The question here is at which biaxial strain in the (001) plane the band gap of ZrO2 (P4_2/nmc) reaches 4.936 eV, within 0.040 eV. We answer it with calculations using G0W0@LDA in ABINIT. The atomic positions and cell shapes were taken from a prior relaxation with PBE. Keep in mind that runs exist for 0, +1.2, +2.4 and +3.6 % only.

At 0 %, the first run gives 5.690 eV.

With the first run at the edge of the range and its value too high, there is just one direction left. We continue with +1.2 % and obtain 5.432 eV.

A straight line through the last two runs reaches the target at about +3.5 %. The nearest setting available is +3.6 %, which gives 4.918 eV.

Since this is within the tolerance, the search is complete.